The target is a volume per atom of 19.469 Å³, within 0.500 Å³, among 10 crystals that contain tin. Each candidate is calculated separately with MACE-MPA-0 in MACE 0.3.16. For all candidates the mean atomic mass is known beforehand:

| candidate | mean atomic mass (u) |
|---|---|
| SnPb4Te3S2 (R-3m) | 139 |
| FeCu2SnSe4 (Fmm2) | 77 |
| BaSc2SnO6 (R3) | 44 |
| Mg2GeSnO6 (R3) | 34 |
| Ba3MgSn4O12 (Pmm2) | 55 |
| HfGeSnC (P3m1) | 95 |
| Si3GeSn2N8 (Cc) | 36 |
| SiGe2Sn (Pmn2_1) | 73 |
| Ni3CuSn2 (Immm) | 80 |
| LuAuSn (half-Heusler) | 164 |

In earlier results for crystals that contain tin, mean atomic mass and volume per atom mostly rise together, a higher mean atomic mass coming with a larger volume per atom. The next candidate is chosen accordingly. The first candidate is BaSc2SnO6, with a volume per atom of 13.929 Å³. The value is too low, so Ni3CuSn2 is tried next for its higher mean atomic mass of 80 u. It gives 14.904 Å³. Too low. Moving to a higher mean atomic mass, the next candidate is HfGeSnC (95 u), which yields 19.742 Å³. Being close enough to 19.469 Å³, this crystal ends the search.